**Screening films with (001) faces for a specified electron affinity**

The search covers 9 films with (001) faces, of which one with an electron affinity of 3.32 eV, to within 0.10 eV, is required. Each candidate is calculated individually with HSE06@PBE in GPAW. The crystal structures had been relaxed beforehand with PBEsol. For each candidate, the band gap has been determined in earlier calculations. These values are collected below.

```
candidate        crystal structure                    film  band gap (eV)
KClO4(001)                    Pnma                   7.3 Å          7.646
RbF(001)                 rock salt                  14.0 Å          6.812
PdPtSe4(001)                P2_1/c                   5.9 Å          1.641
GaAlN2(001)                      –  8 Å, Al at the surface          3.441
Zr3Hf3S4O8(001)                  –   8 Å, S at the surface          3.361
NaClO4(001)                   Cmcm                  14.2 Å          7.574
Ba2ZnO3(001)                  C2/c                  18.7 Å          3.951
BaSe(001)                rock salt                  16.4 Å          2.685
InS(001)                      Pnnm                   7.9 Å          1.923
```

Previous results for films with (001) faces indicate that the electron affinity is mostly smaller where the band gap is larger. This relation informs the selection.

For PdPtSe4(001), the first candidate, the calculation yields 4.13 eV. The result lies above the target. A candidate with a larger band gap is therefore selected, namely BaSe(001), at 2.685 eV, and its calculation yields 2.16 eV. The last two results, joined by a straight line, point to a band gap of about 2.070 eV. This is best matched among the remaining candidates by InS(001) (1.923 eV), for which the value is 4.00 eV. The search concluded without a result after three runs. Taken together with the guiding criterion, the computed values indicate a band gap between 1.923 eV and 2.685 eV for the sought crystal, but no untried candidate lies within that range. Of the crystals studied, InS(001) came nearest, with 4.00 eV.